To find which of 13 crystals of space group P3m1 reaches a volume per atom of 24.06 Å³ (within 0.60 Å³), I calculated candidates one after the other using CHGNet 0.3.0+D3(BJ) in the chgnet package.

Each candidate's mean atomic mass was known in advance:

| candidate | mean atomic mass (u) |
|---|---|
| ZrSnSe3S | 79.82 |
| HfSeS | 96.51 |
| Ga3AlAs4 | 66.98 |
| Hf3SnO8 | 65.18 |
| GeSeS | 61.22 |
| Mg3Te2Se | 67.85 |
| GaIn2N3 | 56.90 |
| GaAlP2 | 39.66 |
| SnSeS | 76.58 |
| Mg2SeS | 39.91 |
| Zn2SeS | 60.45 |
| ScAl2N3 | 23.49 |
| SiSeS | 46.37 |

The guide here was a trend from earlier results for crystals of space group P3m1, in which a higher mean atomic mass mostly comes with a larger volume per atom.

I started with Mg3Te2Se, which gave 30.28 Å³. The value was above the target. Going to a lower mean atomic mass meant Mg2SeS, at 39.91 u, which gave 23.95 Å³. This one fits, and the search ended after two runs.